Goal: find one of 10 crystals that contain cadmium with a mean nearest-neighbour distance of 2.90 Å, within 0.04 Å. Candidates are calculated one by one with MACE-MPA-0 in MACE.

The mean atomic mass is already known for each candidate:

| candidate | structure | mean atomic mass (u) |
|---|---|---|
| Al4CdCuO8 | F-43m | 29.4 |
| Mg2ZnCdO4 | Pmm2 | 36.3 |
| CdGe2SnO7 | C2 | 44.4 |
| AlCd | Fd-3m | 69.7 |
| Zn3CdHg2O6 | Cm | 67.1 |
| CdPtRhBi | F-43m | 154.8 |
| ZrCdO3 | R3c | 50.3 |
| CdCO3 | Pnma | 34.5 |
| HgCdSe2 | P4/mmm | 117.7 |
| Cd5TeSe4 | I-4m2 | 100.6 |

Among crystals that contain cadmium, a higher mean atomic mass mostly goes with a larger mean nearest-neighbour distance. Earlier results show this, and the search uses it.

Candidate 1 is CdCO3, with a result of 1.50 Å.

This is too low. So a crystal with a higher mean atomic mass is next: CdPtRhBi, with 154.8 u. It gives 2.93 Å.

This is the one that was looked for. The search stops after two runs.